The question addressed is at which share of Si replaced by Ge the maximum zone-centre vibration frequency of Si3N4 (P6_3/m) comes to 868.5 cm⁻¹, within 8.0 cm⁻¹. It is answered with PBE calculations in the unnamed code. Runs are restricted to 0, 33.3, 50, 83.3 and 100 %.

A value of 912.6 cm⁻¹ results from the initial run at 83.3 %. This is too high, and one run does not show which way to go, so a second run is made at 100 %. It gives 867.1 cm⁻¹.

With this, 868.5 cm⁻¹ is reached within the tolerance, and no further setting is tried. Exactly 868.5 cm⁻¹ is estimated, by interpolation, to be reached at about 99.5 %.